## Search for the pressure that gives Si4Ge5Pb2C (P3m1) a target density

At which pressure does Si4Ge5Pb2C (P3m1) have a density of 6.279 g/cm³? A deviation of up to 0.030 g/cm³ is accepted. The search uses r2SCAN+rVV10 calculations run in VASP 6.6.1. The set of accessible settings is limited to 0, 1.5, 3, 4.5 and 6 GPa.

Run 1: 0 GPa. Result: 5.788 g/cm³. The last result was too low. It follows from physics that pressure raises the density. The search accordingly proceeds to 1.5 GPa. The run gives 5.948 g/cm³. A linear estimate from the last two runs gives about 4.6 GPa. The closest setting available is 4.5 GPa. The run there gives 6.229 g/cm³. The last step went the right way but not far enough. The next run is at 6 GPa, further on. It gives 6.354 g/cm³. The settings 4.5 GPa and 6 GPa are neighbours in the range. The target of 6.279 g/cm³ lies between their results. Neither result is within the tolerance. The closer one is 4.5 GPa, with 6.229 g/cm³. A straight line between the two results reaches the target at about 5.1 GPa.